I wanted to find which of 12 crystals of space group P4/mmm that contain nitrogen has a density of 7.631 g/cm³, within 0.200 g/cm³, calculating the density for one candidate at a time with PET-OMat-S in UPET. Known mean atomic mass of the candidates:

| candidate | mean atomic mass (u) |
|---|---|
| Zr2TiNbN4 | 47.41 |
| CeHfN2 | 86.66 |
| La2AsN | 91.69 |
| HfGeN2 | 69.78 |
| Ca6AsPN2 | 37.44 |
| HfVCN | 63.86 |
| Sc3InN4 | 38.21 |
| Zr2In2CN3 | 58.27 |
| ZrNb2N3 | 53.18 |
| SrGaNO2 | 40.67 |
| V2GaNiN | 48.86 |
| Cu2Hg2N | 108.46 |

To choose among the candidates, I rely on earlier results for crystals of space group P4/mmm that contain nitrogen, which show that those with a higher mean atomic mass mostly have a higher density. Starting candidate: V2GaNiN, result 6.914 g/cm³. The result is below the target. Next came ZrNb2N3, with a higher mean atomic mass of 53.18 u, which gave 7.722 g/cm³. This crystal is the one I was looking for.